## Finding a crystal with a set lattice parameter a among crystals of the CsCl type

We are looking among 13 crystals of the CsCl type for one with a lattice parameter a of 2.954 Å, to within 0.040 Å. Each candidate is calculated separately with LDA in ABINIT 10.8.3.

The table below lists the mean atomic mass of each candidate, which is already known.

```
candidate  mean atomic mass (u)
EuZn                      108.7
BeNi                       33.9
VAs                        62.9
ZnAu                      131.2
TaN                        97.5
AlAu                      112.0
TiAl                       37.4
TiNi                       53.3
PrHg                      170.8
NbRu                       97.0
MgTl                      114.3
InTe                      121.2
LaMg                       81.6
```

To pick candidates we lean on earlier results for crystals of the CsCl type: those with a higher mean atomic mass mostly have a larger lattice parameter a.

1. We begin with AlAu and obtain 3.151 Å.
2. To bring the value down we choose a lower mean atomic mass: NbRu has 97.0 u and gives 3.124 Å.
3. That is too high, so next we take a crystal with a lower mean atomic mass: LaMg, whose mean atomic mass is 81.6 u. It gives 3.859 Å.
4. The value for LaMg moved the wrong way, which shows that the mean atomic mass is not the whole story. We keep going. To bring the value down we choose a lower mean atomic mass: BeNi has 33.9 u and gives 2.558 Å.
5. A linear estimate from the last two results points to a mean atomic mass of about 48.4 u. The closest remaining candidate is TiNi, at 53.3 u. It gives 2.937 Å.

This is within the tolerance, so the search ends with this crystal after five runs.